## Fe8Co5Pd3 (Cmm2): setting the volume per atom by changing the biaxial strain in the (001) plane

This search looks for the biaxial strain in the (001) plane at which the volume per atom of Fe8Co5Pd3 (Cmm2) comes to 12.685 Å³, within 0.040 Å³. Each run uses PBE in VASP. Only the values -3, -1.5, 0, +1.5 and +3 % can be sampled in the calculations.

We start at -1.5 %. The result is 12.282 Å³.

The last value was too low. It is known that stretching a crystal usually gives it more volume. This points to +1.5 % as the next setting. The run gave 12.669 Å³. This value is close enough to the target. The search is complete after two runs.